At which pressure does the effective electron mass of FeC5O5 (C2/c) come to 4.52 mₑ, within 0.01 mₑ? Calculations with rVV10 in the unnamed plane-wave code are used to answer this. Calculations are available only at the following settings: 0, 0.5, 1 and 1.5 GPa.

The first setting tried is 0 GPa, and the value there is 4.64 mₑ. The first run was made at a setting at one end of the range, and its value was too high, so only settings on one side remain. The next run therefore uses 1 GPa, which gives 4.45 mₑ. A straight line through the last two runs reaches the target at about 0.63 GPa. The nearest available setting is 0.5 GPa, which gives 4.51 mₑ. This value is acceptable, being within the tolerance, and the search concludes with three runs in all.

The complete record of these runs follows, arranged in the order in which they were performed.

\begin{tabular}{lr}
\hline
pressure (GPa) & electron mass (mₑ) \\
\hline
0 & 4.64 \\
1 & 4.45 \\
0.5 & 4.51 \\
\hline
\end{tabular}